# Finding the thickness of a hydrogen-capped film with (11-20) faces that gives Si3Ge (P3m1) the wanted ionisation energy

We want the thickness of a hydrogen-capped film with (11-20) faces at which Si3Ge (P3m1) has an ionisation energy of 4.81 eV, to within 0.05 eV. To find it we run PBE in SIESTA 5.4.2 at several settings. The atomic positions and cell shapes used here were obtained earlier with LDA. The setup allows runs at 3.8, 5.8, 7.7 and 9.6 Å and at nothing in between.

We start at 9.6 Å and get 4.64 eV.

With the first run at an end of the range and its value too low, there is just one side left to search. Next in line is 7.7 Å, giving 4.81 eV.

This is within the tolerance, and the search is complete after two runs.